Aim of these runs: find the biaxial strain in the (0001) plane at which the volume per atom of Al3GaInP5 (R3m) comes to 21.45 Å³ within 0.06 Å³. Method: r2SCAN, program: VASP. Runs are possible at 0, +1.2, +2.4 and +3.6 % only, so I have to work with those points.

The first setting I try is +3.6 %. Result: 22.61 Å³. The value so far is too high. Since stretching a crystal usually gives it more volume, I moved to +1.2 %, which gives 21.81 Å³. Drawing a straight line through the last two results, I expect the target near +0.1 %. I run the closest setting, 0 %, and get 21.43 Å³. That is inside the tolerance, and I need no further runs.